Searching over the strain along [110] under uniaxial stress for a target volume per atom in CsPbBr3 (cubic perovskite)

Our question concerns CsPbBr3 (cubic perovskite): for which strain along [110] under uniaxial stress is its volume per atom equal to 43.13 Å³, within a tolerance of 0.03 Å³? We answer it by calculation, using VASP with LAK. The calculations can be carried out only at the following settings: -3, -1.5, 0, +1.5 and +3 %.

A first calculation is made at +3 %. The result is 43.27 Å³. Our result is too high, and we use what is known to decide the next step. As stretching a crystal usually gives it more volume, the appropriate setting is +1.5 %. With it we obtain 43.13 Å³. With this result the target is met within the tolerance. In total the search required two runs.